## Which of the crystals that contain indium meets a target minimum direct gap

The aim is to find, among 14 crystals that contain indium, one with a minimum direct gap of 1.597 eV, give or take 0.080 eV. Candidates are calculated one by one with PBE0@PBE in GPAW. Before these calculations, the crystal structures were relaxed with PBEsol.

Already known for all candidates is the mean atomic mass, listed below.

| candidate | mean atomic mass (u) |
|---|---|
| Ga3InP4 (P3m1) | 56.0 |
| Y2AlInN4 (P3m1) | 47.0 |
| AlGaInAs3 (Cm) | 72.7 |
| InAgS2 (I-42d) | 71.7 |
| In2BAsP2 (Imm2) | 62.9 |
| Ca3In2As4 (Pnnm) | 72.2 |
| Ga3InP4 (Cm) | 56.0 |
| InP (wurtzite) | 72.9 |
| Al4GaInSb6 (P3m1) | 85.3 |
| ZnIn4CdO8 (F-43m) | 54.6 |
| InTlS2 (P6_3/mmc) | 95.8 |
| Al2GaInO6 (Pm) | 33.5 |
| Al3InAs4 (Amm2) | 61.9 |
| RbSrInP2 (P-4m2) | 70.0 |

Earlier results for crystals that contain indium show that those with a higher mean atomic mass mostly have a smaller minimum direct gap, which helps guide the choice. Candidate one is RbSrInP2, and it gives 1.977 eV. Above target. Next is InP, chosen for its higher mean atomic mass (72.9 u), and it gives 2.036 eV. Here the rule of thumb fails: InP lands further from the target. Mean atomic mass is clearly only part of the picture. The search continues. Being too high, the result led to the choice of Al4GaInSb6, a crystal with a higher mean atomic mass of 85.3 u, which yielded 1.549 eV. That is a match, which ends the search after three runs.